The question was which pressure gave Cs2NbCuSe4 (Fddd) a lattice parameter a of 5.696 Å, within 0.002 Å. It was answered with calculations using PET-OMAD-S in UPET 0.3.1. Only the settings 0, 0.5, 1 and 1.5 GPa were available for the runs.

A first calculation was made at 0 GPa. The result was 5.722 Å. Because pressure usually shortens the lattice parameters, a result that was too high indicated which side to search next. The workflow ran 0.5 GPa and obtained 5.708 Å. A straight line through the last two runs reached the target at about 0.93 GPa. The nearest setting available was 1 GPa, which gave 5.696 Å. With the result within the tolerance around the target of 5.696 Å, the search was complete after three runs.